To determine which of 11 films that contain selenium has a surface energy of 1.03 J/m² (tolerance 0.01 J/m²), successive PET-MAD-S 1.6 calculations were performed in UPET, one candidate at a time. Prior calculations have established the mean nearest-neighbour distance of all the candidates, and we summarise them as follows.

```
candidate         crystal structure    film  mean nearest-neighbour distance (Å)
Cd4HgTe4Se(100)                Imm2   4.5 Å                                 2.70
MgSe(001)                 rock salt   8.2 Å                                 2.69
Sn2Sb2Te4Se(010)                 Cm  12.2 Å                                 2.84
Sn4PbSe5(110)                I4/mmm   6.0 Å                                 2.71
ScTlSe2(11-20)                 R-3m   3.9 Å                                 2.73
Cd2SeS(11-20)                   R3m   6.4 Å                                 2.52
Ag2Se(001)               P2_12_12_1  11.5 Å                                 2.61
Ru2SnSeS2(010)                   Pc  12.0 Å                                 2.35
MgCuSe2(100)                 Pmn2_1   6.0 Å                                 2.39
Pb6Te2SeS3(100)                C2/m   6.6 Å                                 2.80
SnPb2Se2S(11-20)               P3m1   8.6 Å                                 2.74
```

For films that contain selenium, previous calculations indicate that those with a larger mean nearest-neighbour distance mostly have a lower surface energy, and the next candidate was chosen on this basis.

1. For the first candidate, ScTlSe2(11-20), the calculation gave 0.38 J/m².
2. The result lies below the target. The next candidate, Ru2SnSeS2(010), has a smaller mean nearest-neighbour distance (2.35 Å) and gave 1.03 J/m².

This crystal thus satisfies the target of 1.03 J/m² and concludes the search.